**Shear modulus of crystals that contain gallium and selection of a candidate**

For 16 crystals that contain gallium, the task is to find one whose shear modulus equals 142 GPa within 5 GPa, by calculating the shear modulus of single candidates in UPET 0.3.1 with PET-OMat-S+D3(BJ). For each candidate, the volume per atom has been obtained in earlier calculations. These values are listed here.

| candidate | structure | volume per atom (Å³) |
|---|---|---|
| AlGa2Sb2As | Imm2 | 26.78 |
| ScAl2Ga2N5 | P1 | 9.40 |
| TaGaCl8 | P2 | 28.18 |
| AlGaInAs3 | Pm | 24.64 |
| GaB3P2N2 | Imm2 | 13.96 |
| GaN | zinc blende | 11.51 |
| Al5Ga3Sb2As6 | Cm | 24.26 |
| Ga4TeSe2S | P2/m | 25.17 |
| Al3Ga4InN8 | R-3m | 9.49 |
| Ga2In3P5 | C2 | 23.23 |
| Sc2Ga3InN6 | P3m1 | 10.64 |
| Ga3Te2Se | Cm | 28.24 |
| AlGaInSb2As | Pm | 28.76 |
| GaIn7S8 | Cm | 25.39 |
| Ga4InAs5 | I-4 | 23.98 |
| AlGa4As5 | Cm | 22.92 |

For crystals that contain gallium, earlier results indicate that the shear modulus is mostly lower where the volume per atom is larger. The candidates are chosen on this basis.

Ga4TeSe2S was calculated first and yielded 17 GPa. Being below the target, the result points to a smaller volume per atom. For ScAl2Ga2N5 (volume per atom 9.40 Å³), the calculation gave 152 GPa. A straight line through the last two results put the target at a volume per atom of about 10.57 Å³. Of the remaining candidates, Sc2Ga3InN6 came nearest (10.64 Å³) and gave 118 GPa. Joining the last two results by a straight line, the target corresponds to a volume per atom of approximately 9.76 Å³. The calculation for Al3Ga4InN8, the nearest remaining candidate at 9.49 Å³, gave 142 GPa. The target of 142 GPa is thereby met within the tolerance, and this crystal is identified as the one sought.